The aim is to find which of 12 crystals that contain germanium has a Debye temperature of 276 K, within 20 K. The Debye temperature is calculated for one candidate at a time with SevenNet-0 in SevenNet.

For all candidates the mean atomic mass is known in advance. The values are:

\begin{tabular}{lr}
\hline
candidate & mean atomic mass (u) \\
\hline
Ag4GeCS6 (Cm) & 59.04 \\
HfSiGeSnO8 (I-4m2) & 43.83 \\
Si7GeC8 (R3m) & 22.83 \\
Ti2SiGeO8 (I-4m2) & 27.04 \\
Nb2GeO6 (P-3m1) & 39.38 \\
Hf3Co3SiGe2 (P-6) & 98.40 \\
GeSn3TeS7 (R3m) & 65.06 \\
TiSi2GeN4O2 (P1) & 26.47 \\
LaNi2SiGe (I4mm) & 71.40 \\
ZrCo6Si3Ge3 (P-6m2) & 57.46 \\
SiGeSn2N4 (Pma2) & 49.27 \\
Pt3IrSi3Ge (Pm) & 116.79 \\
\hline
\end{tabular}

The choice was guided by earlier results for crystals that contain germanium, in which a higher mean atomic mass mostly comes with a lower Debye temperature.

The first calculation is for Pt3IrSi3Ge and gives 198 K.

Since the value is too low, the next candidate should have a lower mean atomic mass. Hf3Co3SiGe2 (98.40 u) is chosen and gives 284 K.

This is the crystal being searched for, and the search ends after two runs.